### Selecting a crystal by minimum direct gap from crystals that contain bromine

The task is to find, among 8 crystals that contain bromine, one with a minimum direct gap of 4.967 eV within 0.009 eV. Candidates are calculated one by one with rSCAN in Quantum ESPRESSO 7.5. Relaxation of the crystal structures was done first, with PBEsol.

The table lists the known mean atomic mass of every candidate.

```
candidate  structure  mean atomic mass (u)
Cs3BrCl2       P-6m2                  91.6
KBr        CsCl type                  59.5
CaBrCl          P2/m                  51.8
CdHgPBr         Pmm2                 106.0
CsBr       rock salt                 106.4
CaBr2         rutile                  66.6
CsSrBr3           Cm                  92.0
CsRbBr2       P4/mmm                  94.5
```

Among crystals that contain bromine, a higher mean atomic mass has mostly gone with a smaller minimum direct gap in earlier results, and the search uses this as a guide. The calculation for CaBrCl comes first and yields 5.392 eV. Since the value lies above the target, KBr is chosen next for its higher mean atomic mass of 59.5 u. It yields 4.973 eV. The result lies within the tolerance, so this crystal is the one sought. The search took two runs.